Which volume per atom gives Co (fcc) a pressure of -23.2 GPa? A result within 0.6 GPa counts as a hit. Runs are made with PBE in the unnamed plane-wave code. Only a fixed set of settings is available. These are 10.336, 10.749, 10.904, 11.13, 11.163, 11.531, 11.557 and 11.651 Å³.

We begin with 11.163 Å³. This gives -16.1 GPa. The result so far is too high. We know that a smaller volume means a higher pressure. So the next run uses 11.531 Å³. It gives -21.2 GPa.

A straight line through the last two runs reaches the target at about 11.675 Å³. The nearest available setting is 11.651 Å³. It gives -23.5 GPa. The tolerance is met. The search took three runs in total.

The following table summarizes each run from the steps above. Rows appear in the order of the calculations.

| volume per atom (Å³) | pressure (GPa) |
|---|---|
| 11.163 | -16.1 |
| 11.531 | -21.2 |
| 11.651 | -23.5 |